## Finding the biaxial strain in the (001) plane that sets the density of CoNi2PtSi4 (Pm)

This search finds the biaxial strain in the (001) plane for which the density of CoNi2PtSi4 (Pm) equals 7.749 g/cm³ within 0.020 g/cm³. Calculations: r2SCAN, GPAW. Calculations exist for -1.2, 0, +1.2 and +2.4 % and for no other settings.

A first calculation at 0 % returns 7.914 g/cm³.
The value so far is too high. Since stretching a crystal usually lowers its density, the next setting is +1.2 %. It gives 7.807 g/cm³.
A straight line through the last two runs reaches the target near +1.9 %. The closest available setting is +2.4 %, which gives 7.705 g/cm³.
Between +1.2 % and +2.4 % there is no further setting to try. Their results enclose the target of 7.749 g/cm³, yet neither meets the tolerance. The best is +2.4 %, at 7.705 g/cm³. A linear estimate puts the target at about +1.9 %.